The task is to find the biaxial strain in the (001) plane that brings the volume per atom of DyPtBi (half-Heusler) to 25.981 Å³, within 0.060 Å³, with MACE-MPA-0 calculations in MACE. No settings other than 0, +1.2, +2.4 and +3.6 % were accessible to the calculations.

The first run, at 0 %, gives 25.299 Å³.

Since stretching a crystal usually gives it more volume and the present value is too low, +1.2 % is the natural next setting. It yields 25.655 Å³.

By a linear estimate from the last two runs, the target lies at about +2.3 %. The nearest setting, +2.4 %, yields 26.022 Å³.

The search thus ends after three runs, the target of 25.981 Å³ being met within the tolerance.